Consider GaAl3N4 (Pm). Calculations with r2SCAN in the unnamed plane-wave code are used to find the shear strain between [100] and [010] at which its band gap equals 4.065 eV, to within 0.006 eV. We are restricted to the settings 0, +1.2, +2.4 and +3.6 %, and no other runs can be performed.

Our first run is made at 0 %, and it gives 4.146 eV.

The value from the first run, made at an extreme setting, is too high. Because no setting lies further out on that side, the search must turn toward the others, and the next run, with +1.2 %, gives 4.106 eV.

If the last two results are joined by a straight line, the target falls at about +2.4 %. We calculate at +2.4 %, the available setting nearest to it, and get 4.069 eV.

The result lies within the tolerance, and the search for 4.065 eV is complete after three runs.